The search covers 8 crystals that contain titanium. Its aim is a Fermi velocity of 4.700 ×10⁵ m/s, within 0.090 ×10⁵ m/s. Each step is one calculation with WC in SIESTA. The structures used here come from an earlier relaxation with r2SCAN.

Already known for all candidates is the mean atomic mass. It appears in the table.

| candidate | mean atomic mass (u) |
|---|---|
| TiVN2 (R-3m) | 32 |
| TiTaRu2 (P4/mmm) | 108 |
| TiMoCN (R3m) | 42 |
| TiSe (NiAs type) | 63 |
| TiPdSi2 (P4/mmm) | 53 |
| TiFeNiPt (P4mm) | 89 |
| TiMoC2 (R-3m) | 42 |
| Ti2AlC (R3m) | 34 |

Among crystals that contain titanium, a higher mean atomic mass mostly goes with a lower Fermi velocity. This rule comes from earlier results. It is used to pick the next candidate. The calculation for Ti2AlC comes first. Its Fermi velocity is 4.005 ×10⁵ m/s. This is below the target. The next candidate should have a lower mean atomic mass. The choice is TiVN2 (32 u), which gives 4.717 ×10⁵ m/s. With this result the search is complete after two runs. This crystal is the answer.